Search among crystals of space group P-6m2 for a given mean nearest-neighbour distance

Using PBE+D3(BJ) in VASP, candidates from 13 crystals of space group P-6m2 are calculated one after another to find a mean nearest-neighbour distance of 2.54 Å, within 0.03 Å. Known in advance, the mean atomic mass of the candidates is shown below.

```
candidate  mean atomic mass (u)
VTlP2Br2                   79.5
Hg6BiP                    180.4
ZnCuS2                     48.3
NbSbAs2I2                 103.1
GaTlTeSe                  120.2
GaBSbN                     54.1
MoPBr                      68.9
GaAgSeS                    72.2
NbWMo2Se8                  91.7
MgPbSe2                    97.4
AlIn5N6                    57.1
HfW2MoS8                   74.9
NbPtMo2S8                  61.4
```

For crystals of space group P-6m2, earlier results point to a link: a higher mean atomic mass usually comes with a larger mean nearest-neighbour distance. The search uses this as a guide.

Starting with GaTlTeSe, the calculation gives 2.65 Å. The value lies above the target, so the search turns to a lower mean atomic mass and takes NbSbAs2I2, at 103.1 u. This gives 2.88 Å. This does not follow the rule of thumb: NbSbAs2I2 lies further from the target than before, so more than the mean atomic mass is involved. The search continues. Since the result is above the target, the next candidate has a lower mean atomic mass. The choice is NbPtMo2S8 (61.4 u), which gives 2.42 Å. A straight line through the last two results puts the target at a mean atomic mass of about 72.3 u. Of those left, GaAgSeS comes nearest (72.2 u), and it gives 2.41 Å. Moving away from the target, the result for GaAgSeS goes against the rule of thumb, and the mean atomic mass is evidently not all that counts. The search goes on. Since the result is below the target, the next candidate has a higher mean atomic mass. The choice is NbWMo2Se8 (91.7 u), which gives 2.55 Å. This crystal is the one the search was looking for, found after five runs.